Among 8 crystals of space group Pc that contain phosphorus, which one reaches a density of 4.842 g/cm³, within 0.200 g/cm³? Candidates are calculated one by one with r2SCAN in VASP.

The mean atomic mass is already known for every candidate, as listed below.

```
candidate    mean atomic mass (u)
Cd2GeSnAsP3                    73
TaNbP2                         84
Zn2SiGeP4                      44
In4Sb2AsP                     101
Nb2AsP                         73
Cu3PS4                         44
TaNbAsP                        95
MgAs3P                         56
```

The choice is guided by a trend seen in earlier results for crystals of space group Pc that contain phosphorus: a higher mean atomic mass mostly goes with a higher density.

The first candidate is Zn2SiGeP4, and its density comes out as 3.803 g/cm³.

The value falls short, so the choice falls on MgAs3P, which has a higher mean atomic mass of 56 u. It gives 4.136 g/cm³.

A straight line through the last two results puts the target at a mean atomic mass of about 81 u. Of those left, TaNbP2 comes nearest (84 u), and it gives 8.801 g/cm³.

With the last result too high, Cd2GeSnAsP3 follows (mean atomic mass 73 u, which is lower), and it gives 4.873 g/cm³.

It falls within the tolerance, so the crystal has been found.